# Setting the pressure to obtain a target mean nearest-neighbour distance for Y2ScAlO6 (P-6m2)

In this exercise we ask at which pressure the mean nearest-neighbour distance of Y2ScAlO6 (P-6m2) reaches 2.004 Å, within 0.001 Å. We answer the question with PBE calculations in CP2K. Only 0, 1.5, 3 and 6 GPa are available as settings for the runs, and any answer must be chosen from among them.

The first calculation, at 0 GPa, yields 2.026 Å.

Our current result is too high, and we know that pressure usually brings the atoms closer together. This tells us which side of the range to search, and the next run, with 3 GPa, gives 2.015 Å.

Fitting a straight line through the last two runs, we expect the target at about 6.0 GPa, so the next run is at 6 GPa, the nearest possible setting. It gives 2.004 Å.

Since the value now falls within the tolerance, no further runs are needed, and the search finishes after three runs.